The question is which of 10 crystals that contain tin has a band gap of 1.37 eV, within 0.07 eV. The band gap is calculated for one candidate at a time with LDA in GPAW. All calculations use structures relaxed beforehand with PBE.

For all candidates the mean atomic mass is available in advance. It is listed below.

| candidate | structure | mean atomic mass (u) |
|---|---|---|
| Sr2ZrSnO6 | P4/mmm | 48 |
| Si5GeSn4 | Cm | 69 |
| SiGeSnN4 | Pm | 39 |
| HfGeSn2O8 | Cm | 51 |
| Ti3SnPb2O9 | P4/mmm | 55 |
| SnPbTeS | Pmmn | 121 |
| GeSnTeSe | R3m | 99 |
| BaAl2SnO6 | P4/mmm | 41 |
| SiSn | Pmma | 73 |
| SiGeSn | Pmma | 73 |

Within crystals that contain tin, those with a higher mean atomic mass have in earlier results mostly shown a smaller band gap. The next candidate is chosen with this in mind.

1. Starting with Si5GeSn4, one obtains 0.00 eV.
2. Too low a result calls for a lower mean atomic mass. The candidate BaAl2SnO6, at 41 u, gives 0.00 eV.
3. The value lies below the target. Choosing a lower mean atomic mass, the next candidate is SiGeSnN4 at 39 u, giving 1.43 eV.

The crystal sought has thereby been found, after three runs in total.